For Ta2VSi6 (C222), the biaxial strain in the (001) plane that gives a volume per atom of 13.88 Å³, within 0.05 Å³, is sought with SevenNet-l3i5 calculations in SevenNet. The search is limited to runs at -3, -1.5, 0, +1.5 and +3 %.

Starting at 0 % gives 14.14 Å³. Because stretching a crystal usually gives it more volume, a value that is too high points to −3 %. That setting gives 13.68 Å³. A straight line through the last two runs reaches the target at about −1.7 %. The nearest available setting, −1.5 %, gives 13.90 Å³. This is within tolerance of the target, 13.88 Å³, and the search ends after three runs.

All runs, in the order made:

| strain (%) | volume per atom (Å³) |
|---|---|
| 0 | 14.14 |
| −3 | 13.68 |
| −1.5 | 13.90 |